### Which of the films that contain sulfur has the wanted ionisation energy

Candidates are 8 films that contain sulfur. Want ionisation energy at 5.291 eV, within 0.020 eV. r2SCAN+SOC in the unnamed plane-wave code, one at a time. Structures were relaxed beforehand with a different method, r2SCAN.

Known from earlier runs: the band gap of each candidate. See the table.

| candidate | crystal structure | film | band gap (eV) |
|---|---|---|---|
| HgGeS(11-20) | P3m1 | 5.3 Å | 1.3 |
| CuSiAsS(11-20) | R3m | 3.8 Å | 1.5 |
| LaHS(100) | P4/nmm | 4.1 Å | 2.9 |
| InBiS2(010) | P2_1/m | 11.1 Å | 0.6 |
| CuAsS(100) | Pnma | 16.9 Å | 0.2 |
| Cu2GeS3(100) | Imm2 | 7.5 Å | 0.3 |
| InCdSbS(11-20) | R3m | 8.8 Å | 1.4 |
| Ag2S(100) | P4_32_12 | 4.5 Å | 0.8 |

Among films that contain sulfur, earlier results link a larger band gap to a higher ionisation energy in most cases. The choice follows this.

1. Run 1 is HgGeS(11-20). Its ionisation energy comes out at 5.561 eV.
2. Too high. Next comes InBiS2(010), whose band gap is smaller at 0.6 eV. Its result is 5.365 eV.
3. From the last two results, a straight line points to a band gap of about 0.3 eV. Ran Cu2GeS3(100) (0.3 eV): 5.293 eV.

That matches the target of 5.291 eV. This is the crystal we looked for.